The search covers 9 crystals of two elements, with the aim of finding a maximum zone-centre phonon frequency without LO shift of 421.17 cm⁻¹ (tolerance 20.00 cm⁻¹). Candidates were calculated one after another with RPBE+D3 in VASP.

For each candidate, the mean nearest-neighbour distance is available from earlier calculations and is given in the following table.

| candidate | structure | mean nearest-neighbour distance (Å) |
|---|---|---|
| GaAs | zinc blende | 2.477 |
| LiCl | NiAs type | 2.583 |
| LiI | NiAs type | 3.005 |
| Li2Te | antifluorite | 2.790 |
| AlP | wurtzite | 2.371 |
| SiC | P6_3mc | 1.890 |
| LiBr | NiAs type | 2.759 |
| Li2Se | antifluorite | 2.562 |
| AlN | wurtzite | 1.894 |

Within crystals of two elements, earlier results link a larger mean nearest-neighbour distance to a lower maximum zone-centre phonon frequency without LO shift in most cases. The candidates were chosen on this basis.

The first candidate is LiBr, with a maximum zone-centre phonon frequency without LO shift of 379.14 cm⁻¹. To raise the result, a candidate with a smaller mean nearest-neighbour distance was selected: LiCl, with 2.583 Å. It gives 419.44 cm⁻¹. This crystal is the one sought, and the search ends after two runs.